# Share of Zn replaced by Mg as a means of setting the mean nearest-neighbour distance of Zn5CdTe6 (Cm)

The aim is to find the share of Zn replaced by Mg that brings the mean nearest-neighbour distance of Zn5CdTe6 (Cm) to 2.658 Å with a tolerance of 0.006 Å. Calculations are carried out at the r2SCAN level in VASP. The search is restricted to the discrete settings 0, 20, 60, 80 and 100 %.

The search begins at 100 %, where the value is 2.799 Å. With the extreme setting yielding an excessive value in the first run, the remaining candidates all lie on a single side. The subsequent calculation at 60 % returns 2.725 Å.

A linear estimate from the two latest runs gives approximately 24 %. Running at the nearest available setting, 20 %, yields 2.674 Å. The last two runs, joined by a straight line, indicate a setting of about 7 %. The nearest available choice is 0 %, returning 2.658 Å. At 0 %, the value of 2.658 Å lies within tolerance, concluding the search after four runs.